Adjusting the share of C replaced by Sn to set the volume per atom of C (diamond)

Let us ask at what share of C replaced by Sn the volume per atom of C (diamond) equals 35.6 Å³, allowing a tolerance of 1.0 Å³. The answer comes from calculations with r2SCAN, made in VASP. For this question the available settings are 0, 12.5, 50, 87.5 and 100 %, and the answer must be drawn from among them.

Starting at 87.5 %, we find 29.7 Å³. The value is too low. Since one run alone does not show which way to go, we make a second at 12.5 %, which gives 8.1 Å³.

The last step went the wrong way, so the next run is made on the other side, at 100 %. It gives 35.4 Å³. The target of 35.6 Å³ is thus met within the tolerance, and the search ends.

The following table summarizes the runs just described, listed in the order in which they were made.

```
share replaced (%)  volume per atom (Å³)
87.5                                29.7
12.5                                 8.1
100                                 35.4
```